We are looking for a crystal among 14 crystals of space group P1 whose band gap is 7.11 eV to within 0.20 eV. The band gap is calculated for one candidate after another, using PBE0@PBE in GPAW. Keep in mind that a different method, r2SCAN, was used to relax the crystal structures before these calculations were done. Here are the candidates with their mean atomic mass, which is known in advance.

| candidate | mean atomic mass (u) |
|---|---|
| Ge3SnSe2S6 | 57.24 |
| Zr3HfO8 | 48.35 |
| Si3CO8 | 18.69 |
| Al3Ga2In3As2P6 | 56.28 |
| AlGaIn2S6 | 51.87 |
| Cd4Si3GeN8 | 44.91 |
| SiGeO4 | 27.45 |
| Zn4Si3GeN8 | 33.15 |
| Si2GeSnO8 | 31.29 |
| Cd4TeSeS2 | 90.04 |
| Si3SnO8 | 27.58 |
| GeSnSeS3 | 61.08 |
| CdSiGeSnO7 | 40.35 |
| GeSn3Se2S6 | 64.92 |

For crystals of space group P1, earlier results show that the mean atomic mass and the band gap mostly move in opposite directions, so that a higher mean atomic mass goes with a smaller band gap. We used this trend to pick the next candidate.

Our first choice is Si3CO8, with a calculated band gap of 8.56 eV. The result is above the target. Following the rule of thumb, we turn to a higher mean atomic mass and try Zn4Si3GeN8 (33.15 u), which gives 5.32 eV. A linear estimate from the last two results points to a mean atomic mass of roughly 25.16 u. Among the crystals not yet calculated, SiGeO4 is nearest at 27.45 u, and we obtain 7.12 eV. So this is the crystal that was sought, and the search ends at this point.